In this example we want to find the share of S replaced by Se at which the density of AgGaS2 (I-42d) comes to 5.765 g/cm³, within 0.050 g/cm³. We answer this with calculations using PBEsol in VASP. Only 0, 25, 50, 75 and 100 % are available as settings for the runs, and any answer must be chosen from among them.

Our first calculation, at 75 %, yields 5.561 g/cm³. The value falls short of the target, but we need a second point to see the trend. At 25 % we obtain 5.073 g/cm³. A linear estimate from the last two runs points to roughly 96 %. The nearest setting we can use is 100 %, which gives 5.733 g/cm³. This is close enough to 5.765 g/cm³ to count as a match, so no further runs are needed. In total we made three runs.

Before moving on, let us collect the runs we have just described in one table, keeping the order in which they were done.

<table>
<tr><th>share replaced (%)</th><th>density (g/cm³)</th></tr>
<tr><td>75</td><td>5.561</td></tr>
<tr><td>25</td><td>5.073</td></tr>
<tr><td>100</td><td>5.733</td></tr>
</table>